**Which of the films with (0001) faces has the surface energy we want?**

Which of these 10 films with (0001) faces has a surface energy of 0.98 J/m², within 0.07 J/m²? We calculate the surface energy for one candidate at a time, using PET-OMAD-S in UPET 0.3.1.

Earlier calculations give us the mean nearest-neighbour distance of every candidate, listed here:

\begin{tabular}{lrrr}
\hline
candidate & crystal structure & film & mean nearest-neighbour distance (Å) \\
\hline
Pb(0001) & hcp & 14.6 Å & 3.41 \\
ScSn3(0001) & P6\_3/mmc & 8.4 Å & 3.05 \\
GaMoSi(0001) & P3\_212 & 8.8 Å & 2.54 \\
Cu(0001) & hcp & 8.3 Å & 2.51 \\
Ag(0001) & R-3m & 4.7 Å & 2.86 \\
B(0001) & R-3m & 12.5 Å & 1.71 \\
Nb3Te4(0001) & P6\_3/m & 5.5 Å & 2.71 \\
Na3Bi(0001) & P6\_3/mmc & 19.3 Å & 3.16 \\
NaMo3Se3(0001) & P6\_3/m & 11.3 Å & 2.64 \\
Al3In(0001) & P6\_3/mmc & 10.3 Å & 2.90 \\
\hline
\end{tabular}

To choose well, we use what earlier results show for films with (0001) faces, namely that a larger mean nearest-neighbour distance mostly comes with a lower surface energy.

1. First we calculate Na3Bi(0001) and get a surface energy of 0.25 J/m².
2. That is too low, so next we try a crystal with a smaller mean nearest-neighbour distance: Ag(0001), whose mean nearest-neighbour distance is 2.86 Å. It gives 0.97 J/m².

This crystal meets the target of 0.98 J/m², so no more candidates need to be checked. In total the search took two runs.